Consider 14 crystals that contain selenium. Using r2SCAN in the unnamed plane-wave code, we calculate the effective electron mass candidate by candidate until one reaches 0.390 mₑ within 0.020 mₑ.

From earlier calculations we have the band gap for each candidate. These values are shown below.

| candidate | band gap (eV) |
|---|---|
| Al2Au2SeS3 (C2) | 2.2 |
| AlAuSeS (I2_12_12_1) | 1.3 |
| AlGaAg2Se4 (I-4) | 1.3 |
| KNaH2SeS (Pm) | 3.2 |
| MoSeO6 (Cmmm) | 0.5 |
| MgAlGaSe4 (I-4) | 2.9 |
| Cd5Se4S (R3m) | 1.1 |
| Zn3Cd2Te3Se2 (Cm) | 1.2 |
| AlAgSiSe4 (I-4) | 2.3 |
| Zn4Cd8Te4SeS7 (P1) | 1.2 |
| CdAg2GeSe2S2 (Fmm2) | 0.5 |
| Be4CdSe2S3 (R3m) | 2.6 |
| Zn3Hg3Se2S4 (P3m1) | 0.6 |
| CaSeO4 (Cmcm) | 4.6 |

For crystals that contain selenium, earlier results indicate that band gap and effective electron mass mostly rise together: those with a larger band gap tend to have a larger effective electron mass. We let this steer the search.

1. We start with Zn3Cd2Te3Se2, for which the calculation gives 0.104 mₑ.
2. That falls short, so we pick a candidate with a larger band gap, namely KNaH2SeS (3.2 eV), which yields 0.383 mₑ.

The result meets the condition, so this is the crystal sought, found after two runs.